This section searches for the pressure that brings the band gap of MoTe4Br (P-1) to 0.91 eV, within 0.01 eV. All runs use r2SCAN+D3(BJ) in GPAW 26.7.0. For this question, the available settings are 0, 1, 2 and 4 GPa, and we cannot compute any values in between.

The first run, at 0 GPa, gives 0.97 eV. I start at one end of the range, and the result is too high. This leaves settings on one side only. With 2 GPa, the value becomes 0.82 eV. A straight line through the last two runs reaches the target at about 0.8 GPa. The nearest available setting is 1 GPa, which gives 0.91 eV. The search stops here, with three runs in total, because this value matches 0.91 eV closely enough.

The following table summarises each run of this search in the order it takes place.

<table>
<tr><th>pressure (GPa)</th><th>band gap (eV)</th></tr>
<tr><td>0</td><td>0.97</td></tr>
<tr><td>2</td><td>0.82</td></tr>
<tr><td>1</td><td>0.91</td></tr>
</table>